## Selecting from crystals that contain magnesium a crystal with a wanted mean nearest-neighbour distance

Among 13 crystals that contain magnesium, we seek a mean nearest-neighbour distance of 2.51 Å, within 0.04 Å. Each trial is one PET-OMat-S calculation in UPET.

The mean atomic mass of each candidate is already known:

```
candidate          structure  mean atomic mass (u)
MgZnCd4Te6                Cm                   109
MgHgTe2                  R3m                   120
MgNi4Ge                P-6m2                    55
Mg8Se3S5                P3m1                    37
MgCd3Ge2               Pn-3m                    84
MgZn2S3               Cmc2_1                    42
MgCdTe2                I-42d                    98
CsMgF3      cubic perovskite                    43
MgZn2CdTe4                Cm                    97
MgCdO2                P4/mmm                    42
MgNbVO6                   Cm                    29
MgZn2CdSe4                Cm                    73
MgMnZnN3                  Cc                    31
```

Use the trend found earlier for crystals that contain magnesium: a higher mean atomic mass mostly means a larger mean nearest-neighbour distance.

The search begins with MgCd3Ge2, giving 2.84 Å. The result is above the target, so we move to a lower mean atomic mass and take MgNi4Ge, at 55 u. Result: 2.40 Å. Since the value is too low, MgZn2CdSe4 follows, its mean atomic mass being higher at 73 u. It yields 2.53 Å. This is the one looked for. It agrees with 2.51 Å within the tolerance.